### Finding the biaxial strain in the (001) plane that gives V2O5 (Pmmn) a target minimum direct gap

At what biaxial strain in the (001) plane does the minimum direct gap of V2O5 (Pmmn) come to 2.57 eV, within 0.01 eV? To find out, we ran r2SCAN calculations in VASP at several settings. Only the settings -3.6, -2.4, -1.2 and 0 % are available for runs, so the search is limited to these.

Starting from 0 %, the result is 2.32 eV.

The first run used the setting at the very end of the range, and its result came out too low. That leaves only the settings on one side of it, so the next run used -2.4 %, which gave 2.50 eV.

Drawing a straight line through the last two results puts the target near -3.3 %, so we run at -3.6 %, the closest setting available, and get 2.57 eV.

The result is within the tolerance, which completes the search after three runs.